The strain along [0001] under uniaxial stress at which Ti (hcp) attains a specified mean nearest-neighbour distance

At which strain along [0001] under uniaxial stress does the mean nearest-neighbour distance of Ti (hcp) reach 2.8385 Å, within 0.0010 Å? This is determined here through LDA calculations in CP2K. The runs were restricted to 0, +0.75, +1.5 and +2.25 %, and no other settings can be evaluated.

At 0 %, the initial calculation yields 2.8150 Å.

At this stage the result is too low. It is known that stretching a crystal usually moves its atoms apart. The search therefore moves to +1.5 %, where the value is 2.8379 Å.

With this result inside the tolerance, the search stops.